We want a crystal among 12 crystals that contain oxygen whose volume per atom is 12.4 Å³ to within 0.1 Å³. Each candidate is calculated separately with PET-OMat-S in UPET. The table lists the known mean atomic mass of every candidate.

```
candidate              structure  mean atomic mass (u)
Ba2TaRuO6                 P4/mmm                    65
HfGeO3          cubic perovskite                    60
Li2Cr3SeO8                  R-3m                    27
Bi2TeO6                     Cmce                    71
Zn4SiSnO8                    I-4                    38
Al2GaIn3Cu6O12             P-31m                    43
BaWO4                   I4_1/amd                    64
CdCu3O4                     P3m1                    46
TiSiN2O                     P2_1                    24
Ti2TaVO8                    Immm                    38
MgZnO2                     I-42d                    30
Sr2NiIrO6                   I4/m                    52
```

Earlier results for crystals that contain oxygen show that those with a higher mean atomic mass mostly have a larger volume per atom. This guides the choice.

The first calculation, for Ti2TaVO8, gives a volume per atom of 11.1 Å³. The last result is below the target, so CdCu3O4 follows, whose mean atomic mass of 46 u is higher. It yields 12.8 Å³. Drawing a straight line through the last two points gives a mean atomic mass of about 44 u for the target. Al2GaIn3Cu6O12, with 43 u, is the nearest remaining candidate and gives 12.4 Å³. The result meets the target, so this crystal ends the search.